The goal is the biaxial strain in the (0001) plane that brings the minimum direct gap of Al2Ga6AsP7 (P3m1) to 1.87 eV, within 0.02 eV. We calculate with HSE06@PBE in GPAW 26.7.0. All structures use geometries that r2SCAN relaxed beforehand. The data set contains runs at 0, +0.75, +1.5 and +2.25 % only.

The search begins at +0.75 %, which gives 1.99 eV. Too high, but one run leaves the direction unknown. We therefore run at +2.25 %, which yields 1.74 eV. A straight line through the two latest runs hits the target at roughly +1.47 %. At +1.5 %, the nearest available setting, the result is 1.86 eV. This lies within the tolerance, so the search stops.